Share of Li replaced by Na and the band gap of Li2O (antifluorite)

Sought here is the share of Li replaced by Na at which Li2O (antifluorite) attains a band gap of 4.67 eV, within 0.20 eV, as calculated with HSE06@PBE in GPAW. All calculations use structures relaxed beforehand with PBEsol. For this search, the permitted settings are 0, 25, 50, 87.5 and 100 % and no others.

The search begins at 87.5 %, which gives 3.70 eV.

Since the value is too low and the direction is not yet known, a second run follows at 100 %, giving 3.48 eV.

The last two runs, joined by a straight line, point to about 32 %. Taking the nearest setting, 25 %, gives 5.48 eV.

Drawing a straight line through the last two results puts the target near 55 %, so the next run is at 50 %. It gives 4.60 eV.

Since the result falls within the tolerance of the target, the search ends.

Listed in the following table are all runs, in the order they were made.

\begin{tabular}{lr}
\hline
share replaced (\%) & band gap (eV) \\
\hline
87.5 & 3.70 \\
100 & 3.48 \\
25 & 5.48 \\
50 & 4.60 \\
\hline
\end{tabular}